### A screen of crystals that contain strontium for a chosen formation energy

We want to find which of 10 crystals that contain strontium has a formation energy of -1.1606 eV/atom, within 0.1000 eV/atom. We calculate the formation energy for one candidate at a time with r2SCAN in VASP. Earlier calculations supply the volume per atom for all candidates, and I list them here.

```
candidate	volume per atom (Å³)
SrHfSb2S2 (P4mm)	24.3
BaSrHfSnO6 (P4/n)	13.9
SrGa2H2 (P-3m1)	15.7
SrTi2PbO6 (P4mm)	12.2
SrAl2GaAs (P3m1)	23.4
Ba3SrNb2O9 (P-3m1)	15.9
SrZnAl2As (P3m1)	23.1
Ba2SrHf4PbO12 (I4/mmm)	14.2
SrCaAsCl (Pmmm)	28.5
SrNbTlWO6 (F-43m)	13.0
```

Earlier results for crystals that contain strontium show that those with a larger volume per atom mostly have a higher formation energy. I use this to guide the choice.

We start with Ba2SrHf4PbO12, whose formation energy comes out at -3.5140 eV/atom. This is below the target, so we pick a crystal with a larger volume per atom next: SrHfSb2S2, with a volume per atom of 24.3 Å³. It gives -1.1483 eV/atom. At -1.1483 eV/atom, SrHfSb2S2 matches the target of -1.1606 eV/atom within the tolerance. In all, we make two runs.